Screening crystals of four elements by minimum direct gap

Among 12 crystals of four elements, we look for a minimum direct gap of 1.5 eV within 0.1 eV, computing each candidate with PBE in the unnamed plane-wave code.

Earlier calculations give the mean nearest-neighbour distance for every candidate, as the following table shows.

```
candidate    structure  mean nearest-neighbour distance (Å)
SrBiSbO6          P312                               2.1021
Y2Sc3AlN6         C2/m                               2.2204
CaSnB2O6           R-3                               1.5573
Al2GaSb2As        Imm2                               2.5596
Pb2BrClF2         P4mm                               2.7623
YSc2In3N6           Cm                               2.2992
Li2BiAsCl12        P-1                               2.4398
Li2TaVO6            R3                               1.8597
MgCd2SeS2         P3m1                               2.5498
TiZn2SnO6         C2/m                               1.9541
Y2Al3BN6            Cm                               1.8403
MgCd4Te4S           Cm                               2.7309
```

Among crystals of four elements, a larger mean nearest-neighbour distance has mostly gone together with a smaller minimum direct gap in earlier results, and the search makes use of this. For MgCd4Te4S, the first candidate, we obtain a minimum direct gap of 0.8 eV. The result lies below the target. We move to a smaller mean nearest-neighbour distance and choose MgCd2SeS2 (2.5498 Å), which yields 1.1 eV. A linear estimate from the last two results places the target near a mean nearest-neighbour distance of 2.3083 Å. We take YSc2In3N6, the closest remaining candidate at 2.2992 Å, and obtain 1.5 eV. With its value inside the tolerance around the target of 1.5 eV, this crystal completes the search after three runs.